We have 12 crystals of three elements. We want one whose volume per atom is 23.48 Å³, give or take 0.90 Å³. The volume per atom comes from PET-OMAD-S calculations in UPET, one crystal after another. The mean atomic mass is already known for each candidate. The table lists it.

\begin{tabular}{lrr}
\hline
candidate & structure & mean atomic mass (u) \\
\hline
Ga5InN6 & P-3m1 & 45.62 \\
Zn3HgTe4 & P-43m & 113.39 \\
Na3SbS3 & R3c & 40.99 \\
ScAlSb2 & R3m & 78.86 \\
Ti3AlN4 & Pm-3m & 28.33 \\
Cu2AuSn & Cmcm & 110.69 \\
HfTiO4 & Pmc2\_1 & 48.39 \\
YTlBr4 & Cmmm & 102.15 \\
BPO4 & P3\_121 & 17.63 \\
Ba2HN & R-3m & 72.42 \\
In2BN3 & P6\_3mc & 47.08 \\
BaSrSi4 & P2/m & 56.22 \\
\hline
\end{tabular}

Among crystals of three elements, earlier results link mean atomic mass and volume per atom: those with a higher mean atomic mass mostly have a larger volume per atom. This helps us pick.

The search begins with ScAlSb2, which gives 31.76 Å³.

Since the result is too high, we choose a crystal with a lower mean atomic mass. This is In2BN3, at 47.08 u. Its result is 12.29 Å³.

A straight line through the last two results reaches the target at a mean atomic mass near 65.34 u. The closest candidate still left is Ba2HN (72.42 u), which gives 23.18 Å³.

So this is the crystal we were looking for.